## Tuning the density of ZrN (rock salt) by strain along [111] under uniaxial stress

At which strain along [111] under uniaxial stress does ZrN (rock salt) reach a density of 7.340 g/cm³, within 0.005 g/cm³? We answer this with PBEsol calculations in VASP 6.6.1. We can run at 0, +1, +2 and +3 % only.

At +3 %, the first result is 7.308 g/cm³. Next comes +2 %, chosen because stretching a crystal usually lowers its density and the value so far is too low. This run gives 7.338 g/cm³. Since this falls within the tolerance, no further run is needed.